Among 11 crystals of space group Cm that contain oxygen, a crystal is sought whose band gap is 3.110 eV, within 0.100 eV. Each candidate is calculated in turn with PBEsol, using the unnamed code. The formation energy of every candidate is known from previous calculations and is tabulated as follows.

```
candidate,formation energy (eV/atom)
Zr2WMoO10,-2.5758
YScTa2O8,-3.1927
ZnSn5O6,-1.2561
TiRuW2O8,-2.0093
AlGaO3,-2.4870
Sc2In4O9,-2.2160
ScAl2GaO6,-2.8236
Ta2O5,-2.8487
MgZn4Cd3O8,-1.4272
Lu3YO6,-3.5572
GdAl2GaO6,-2.6876
```

Among crystals of space group Cm that contain oxygen, a higher formation energy has in earlier results mostly gone with a smaller band gap. The search makes use of this.

First, GdAl2GaO6 is calculated, giving 2.674 eV. The result falls short of the target, so the search turns to a lower formation energy. With Ta2O5, whose formation energy is -2.8487 eV/atom, the value is 3.133 eV. This crystal is the one sought, and the search ends here.